For Zr3HfO8 (C222), the minimum direct gap is to reach 6.172 eV, within 0.002 eV. The biaxial strain in the (100) plane needed for this is found with HSE06@PBE calculations in GPAW. These calculations start from structures relaxed with LDA. Values can be obtained at -1.5, 0, +1.5 and +3 %, but not in between.

The search starts at −1.5 %. This gives 6.003 eV.

The opening run used the extreme setting at one end. Its result was too low. So the search moves inward to 0 %. This gives 6.098 eV.

A straight line through the last two runs reaches the target at about +1.2 %. The nearest setting available is +1.5 %. It gives 6.165 eV.

The target is not yet reached, though the step went the right way. The next run at +3 % gives 6.171 eV.

This meets the target of 6.172 eV within the tolerance. The search is complete.